The question is which pressure brings the lattice parameter c of AlRu3W3Si2 (P-62m) to 3.940 Å within 0.003 Å. It is answered by runs with PBE in VASP 6.6.1. Results can be obtained at 0, 2, 4 and 8 GPa only.

The search begins at 2 GPa, which gives 3.983 Å. So far the value is too high. It is known that pressure usually shortens the lattice parameters. This points to 8 GPa as the next setting. The result is 3.939 Å. This meets the target of 3.940 Å. The search took two runs.